This search looks for the biaxial strain in the (11-20) plane that brings the density of Ga4InSb4As (R3m) to 5.22 g/cm³ within 0.01 g/cm³. All runs use PBE in VASP. Runs are possible only at the following settings: -0.5, 0, +0.5 and +1 %.

At 0 %, the first result is 5.29 g/cm³.

Our value at this stage is too high, and stretching a crystal usually lowers its density. The next setting is therefore +0.5 %, with a result of 5.25 g/cm³.

Using a straight line through the two latest results gives about +0.88 %, and the run at +1 %, the nearest setting, gives 5.21 g/cm³.

This lies within the tolerance, so the search ends here.

The table below lists every run described above, in the order in which it was made.

```
strain (%)  density (g/cm³)
0                      5.29
0.5                    5.25
1                      5.21
```